A search over biaxial strain in the (100) plane for a target mean nearest-neighbour distance of Cd2Hg2Te3S (Pm)

This section searches for the biaxial strain in the (100) plane that brings the mean nearest-neighbour distance of Cd2Hg2Te3S (Pm) to 2.6810 Å, within 0.0010 Å. All runs use PBEsol in VASP 6.6.1. Only the settings -2.4, -1.2, 0, +1.2 and +2.4 % are open to us for calculations.

The search starts at +2.4 %, where the result is 2.6911 Å. So far the result is too high. We know that stretching a crystal usually moves its atoms apart. This points to 0 %, which yields 2.6780 Å. With the target enclosed by the runs at 0 % and +2.4 %, we move to +1.2 % between them and find 2.6847 Å. Settings 0 % and +1.2 % sit next to each other, and their results enclose 2.6810 Å. Neither one is close enough, so the search ends without a match. The nearest result comes from 0 % (2.6780 Å). Interpolating linearly between them gives about +0.5 %.

Here are all the runs described above, listed from first to last:

| strain (%) | mean nearest-neighbour distance (Å) |
|---|---|
| 2.4 | 2.6911 |
| 0 | 2.6780 |
| 1.2 | 2.6847 |